# Searching among crystals of three elements for a chosen band gap

We look for a crystal with a band gap of 4.00 eV, within 0.20 eV, among 10 crystals of three elements. Each candidate is calculated separately with B3LYP, using the unnamed code. Before these calculations, all structures were relaxed with PBE. The following table lists the candidates together with their known mean atomic mass.

| candidate | mean atomic mass (u) |
|---|---|
| GaCuSe2 (I-42d) | 73 |
| Zr3HfO8 (P-4m2) | 48 |
| In5BN6 (Pmm2) | 56 |
| Al2BiAs (P-4m2) | 84 |
| In2SbAs (P-4m2) | 107 |
| InCuSe2 (I-42d) | 84 |
| RbNiCl3 (P6_3/mmc) | 50 |
| LiNbO3 (R3c) | 30 |
| Si2Ge3Sn (Imm2) | 65 |
| Cu2GeS3 (Cc) | 49 |

Previous work on crystals of three elements indicates that a higher mean atomic mass usually accompanies a smaller band gap. This relation helps decide which candidate to try next.

For Al2BiAs, the first candidate, the result is 1.05 eV.

The value is below the target. The next candidate therefore has a lower mean atomic mass: RbNiCl3, at 50 u, gives 4.03 eV.

This crystal meets the requirement, and the search is complete after two runs.